Target: a lattice parameter a of 6.503 Å for HgSe (zinc blende), within 0.030 Å. To get there, the share of Hg replaced by Pb is changed and each run is calculated in UPET with PET-OMAD-S. Calculations are limited to 0, 25, 50, 75 and 100 %.

At 50 % the result is 6.446 Å.

With the value below target, the next run goes to 75 % to see the trend. It gives 6.607 Å. Result: no setting found. The target, 6.503 Å, lies between what 50 % and 75 % give. These two are neighbours and both fall outside the tolerance. Of the two, 50 % is closer, at 6.446 Å. A linear estimate places the target near 59 %.